For WN (WC type), the share of N replaced by P giving a lattice parameter a of 2.8662 Å, within 0.0200 Å, was sought. The runs used r2SCAN in VASP. Runs were available for 0, 33.3, 66.7 and 100 %, and only for these.

The first run, at 66.7 %, gave 3.1409 Å.
A second run was made at 33.3 %, because the value was too high and one run did not show the direction. This run gave 3.0301 Å.
The step had been in the right direction but too short. The next run, at 0 %, went further and gave 2.8572 Å.
Since this met the target within the tolerance, the search was complete after three runs.